Adjusting the biaxial strain in the (001) plane to obtain a chosen volume per atom for RuTe2 (Pa-3)

At which biaxial strain in the (001) plane does the volume per atom of RuTe2 (Pa-3) come to 23.6 Å³, within 0.1 Å³? This is determined here by calculations with PBE, carried out in the unnamed code. Runs can be performed at 0, +1, +2 and +3 %, and at no settings in between.

A first calculation at 0 % returns 22.5 Å³. At this point the result is too low. It is known that stretching a crystal usually gives it more volume. This points the search toward +1 %, where the value is 22.9 Å³.

From the last two runs, a linear estimate puts the target at about +2.8 %. The closest setting available is +3 %, and there the result is 23.6 Å³. This is within the tolerance of the target, so the search ends here.

Each run mentioned above appears in the table that follows, in the order in which it was performed.

```
strain (%)  volume per atom (Å³)
0                           22.5
1                           22.9
3                           23.6
```